### Searching crystals that contain fluorine for a desired band gap

The question here is which of 15 crystals that contain fluorine has a band gap of 3.5 eV to within 0.2 eV. We calculate the band gap candidate by candidate with rev-vdW-DF2, using Quantum ESPRESSO. Below, the candidates are listed together with their known mean atomic mass.

```
candidate	structure	mean atomic mass (u)
MoF6	Im-3m	30.0
ScInH2F2	R3m	33.3
HgF	zinc blende	109.8
GeF2	rutile	36.9
BePbF4	Pnma	48.7
Ni2As3P2F3	Cm	46.1
CuSn2SbF8	P4mm	47.9
SnPbI2F2	P4mm	103.0
MgSiF6	P4/mmm	20.8
KScH2F2	R3m	20.7
SnH4N2F2	C2/m	21.0
HF	Cmc2_1	10.0
CuBiNF	R3m	76.4
BaSn2PbF8	C2/m	61.2
WBiF	P-6m2	137.3
```

Among crystals that contain fluorine, a higher mean atomic mass has mostly gone together with a smaller band gap in earlier results. This trend guides which candidate we try next. For Ni2As3P2F3, the first candidate, we obtain 0.0 eV. Since the value is too low, the next candidate should have a lower mean atomic mass. We chose KScH2F2, with 20.7 u, and found 3.4 eV. This is close enough to 3.5 eV to satisfy the tolerance, and we take this crystal as the result.